## TiAl (P4/mmm): finding the biaxial strain in the (001) plane that gives a chosen volume per atom

Which biaxial strain in the (001) plane brings the volume per atom of TiAl (P4/mmm) to 16.19 Å³, within 0.05 Å³? Calculations with r2SCAN, carried out in the unnamed plane-wave code, settle this. Only the settings -3, -1.5, 0, +1.5 and +3 % can be computed.

At 0 %, the calculation yields 16.06 Å³. At this stage the value is too low. Because stretching a crystal usually gives it more volume, the search moves to +3 %. The result is 16.48 Å³. The last two runs define a straight line. It meets the target at roughly +0.9 %, so the next run is at +1.5 %. The value is 16.30 Å³. The search therefore finds no suitable setting. The target of 16.19 Å³ lies between the results of the adjacent settings 0 % and +1.5 %. Both lie outside the tolerance. The closer one is +1.5 %, which yields 16.30 Å³. Interpolating linearly between the two gives about +0.8 %.

The following table gathers the runs just described. Their order is the order of execution.

| strain (%) | volume per atom (Å³) |
|---|---|
| 0 | 16.06 |
| 3 | 16.48 |
| 1.5 | 16.30 |